At what pressure does the mean nearest-neighbour distance of Au (fcc) reach 2.849 Å, within 0.002 Å? Calculations with PBEsol in VASP 6.6.1 were used to find out. Bear in mind that we can only look at 0, 2.5, 5 and 7.5 GPa, since those are the settings for which runs can be done here.

A first calculation at 0 GPa yields 2.886 Å. The value so far is too high. Since pressure usually brings the atoms closer together, the next setting to try is 2.5 GPa, which gives 2.873 Å. From the last two runs, a linear estimate places the target at about 7.1 GPa. At 7.5 GPa, the closest available setting, the result is 2.850 Å. That meets the target within the tolerance, which ends the search after three runs.